# Finding a crystal with the wanted volume per atom among crystals that contain oxygen

Which of 14 crystals that contain oxygen has a volume per atom of 18.31 Å³, within 0.30 Å³? We calculate the volume per atom one candidate at a time with PET-MAD-S 1.6+D3(BJ) in UPET. For each candidate we already know the mean atomic mass, as listed below.

| candidate | structure | mean atomic mass (u) |
|---|---|---|
| ZnSnO2 | Pm | 54 |
| Bi2SeO2 | I4/mmm | 106 |
| K2TaNbO6 | Fm-3m | 45 |
| SrO2 | I4/mmm | 40 |
| LaCuO2 | R-3m | 59 |
| SrSnO3 | I4/mcm | 51 |
| TiO2 | I4_1/amd | 27 |
| GeO2 | P6_222 | 35 |
| LiAlO2 | R-3m | 16 |
| SiO2 | P6_222 | 20 |
| Si2GeSnO8 | Pmmm | 31 |
| PbZrO3 | I4/mcm | 69 |
| NaHO | P2_1/m | 13 |
| Li2SiO3 | Cmc2_1 | 15 |

Earlier results for crystals that contain oxygen suggest a rule of thumb. If the mean atomic mass is higher, the volume per atom is mostly larger as well, and this steers the search. For ZnSnO2, the first candidate, we get 16.34 Å³. This is too low, so we move to a crystal with a higher mean atomic mass: LaCuO2, with 59 u. It gives 17.76 Å³. Since the value is too low, we try PbZrO3, which has a higher mean atomic mass (69 u). It gives 14.00 Å³. For PbZrO3, the value goes the wrong way, which shows that the mean atomic mass is not all that counts. We need a higher result, so we take Bi2SeO2, with a higher mean atomic mass of 106 u. The calculation gives 18.25 Å³. The search therefore ends with this crystal as the one we are looking for.